Identification of a crystal with a prescribed shear modulus among crystals that contain manganese

Calculations with SevenNet-0 in SevenNet are performed on one candidate at a time to find which of 11 crystals that contain manganese has a shear modulus of 48 GPa, within 1 GPa.

For each candidate, the volume per atom obtained in earlier calculations is given in the table below.

| candidate | volume per atom (Å³) |
|---|---|
| MnFe2NiB4 (Pm) | 8.055 |
| TaNbMn4 (F-43m) | 13.285 |
| Mn3Al6NiCu2 (P2/m) | 12.923 |
| LiMn2InO4 (Pmm2) | 11.286 |
| Mn2Co3Ni3 (P4mm) | 11.175 |
| SrMnTeO6 (P312) | 14.034 |
| MnCoNiPt (Imma) | 12.485 |
| MnFeNiPd (P4mm) | 13.040 |
| MnNiO3 (R-3) | 9.934 |
| Mn2FeIr (Heusler) | 12.968 |
| VMnNi6 (Pmm2) | 11.083 |

The choice of candidates was guided by earlier results for crystals that contain manganese, according to which those with a larger volume per atom mostly show a lower shear modulus.

1. The first crystal examined is TaNbMn4, and its shear modulus is 25 GPa.
2. This result is too low, so a crystal with a smaller volume per atom is taken next: VMnNi6, with a volume per atom of 11.083 Å³. It gives 65 GPa.
3. A linear estimate from the two most recent results suggests a volume per atom of roughly 12.019 Å³. The closest candidate left is MnCoNiPt, at 12.485 Å³, which yields 68 GPa.
4. The value for MnCoNiPt does not follow the rule of thumb and lies further from the target. Other factors besides the volume per atom must therefore play a role, and the search goes on. To lower the result, a crystal with a larger volume per atom is selected: MnFeNiPd (13.040 Å³). Its calculation yields 48 GPa.

This crystal is therefore the one that was sought, and the search was concluded after four runs.